## Search for a target mean nearest-neighbour distance among crystals of two elements

Out of 11 crystals of two elements, the search looks for one with a mean nearest-neighbour distance of 2.43 Å ± 0.04 Å. Each candidate is calculated in turn with PBE in GPAW 26.7.0. For every candidate, the mean atomic mass is available in advance, as shown here.

\begin{tabular}{lrr}
\hline
candidate & structure & mean atomic mass (u) \\
\hline
Si3Ge & Pmn2\_1 & 39.2 \\
Li2As3 & C2/m & 47.7 \\
SiO2 & Ima2 & 20.0 \\
CrMo2 & I4/mmm & 81.3 \\
NiSi & NiAs type & 43.4 \\
Si5Ge3 & P-43m & 44.8 \\
Ta2Se3 & P2\_1/m & 119.8 \\
NaC & I4\_1/acd & 17.5 \\
MoC2 & I4/mmm & 40.0 \\
Ni2Ge3 & P-3m1 & 67.1 \\
TeSe5 & C2 & 87.1 \\
\hline
\end{tabular}

In earlier results for crystals of two elements, the mean nearest-neighbour distance was mostly larger when the mean atomic mass was higher. This tendency is used to select among the candidates.

1. The first candidate is Ni2Ge3, with a mean nearest-neighbour distance of 2.51 Å.
2. The value is above the target. Next comes a crystal with a lower mean atomic mass: Li2As3, at 47.7 u. Its result is 2.49 Å.
3. To bring the result down, a crystal with a lower mean atomic mass is chosen, namely NiSi at 43.4 u, and it yields 2.36 Å.
4. Since the result is below target, Si5Ge3 is chosen for its higher mean atomic mass of 44.8 u. It gives 2.40 Å.

The search therefore ends with this crystal, having required four runs in total.